The question was at which pressure the lattice parameter a of GaAgTe2 (I-42d) reaches 6.2810 Å, within 0.0040 Å. We answered it with r2SCAN calculations in VASP. Only the settings 0, 0.5, 1 and 2 GPa were available for the runs.

The first run, at 1 GPa, gave 6.3158 Å.

Because pressure usually shortens the lattice parameters and the last result was too high, the next setting followed directly: 2 GPa. Its run gave 6.2808 Å.

The value was within the tolerance, so we stopped after two runs.

Exactly 6.2810 Å would lie at about 1.994 GPa, interpolated between the runs.